To determine the pressure that gives BaTiO3 (R3m) a volume per atom of 11.8 Å³ (within 0.1 Å³), I performed calculations with vdW-DF-cx in SIESTA 5.4.2. Calculations are available only at the following settings: 0, 4, 8 and 16 GPa.

At 0 GPa, the starting point, the result is 12.9 Å³. The value so far is too high. Since pressure lowers the volume per atom, I move to 8 GPa, which gives 12.2 Å³.

A linear estimate from the last two results places the target near 12.6 GPa. I therefore ran at 16 GPa, the closest setting available, which gives 11.8 Å³. With this result inside the tolerance, no further runs are needed. The search took three runs.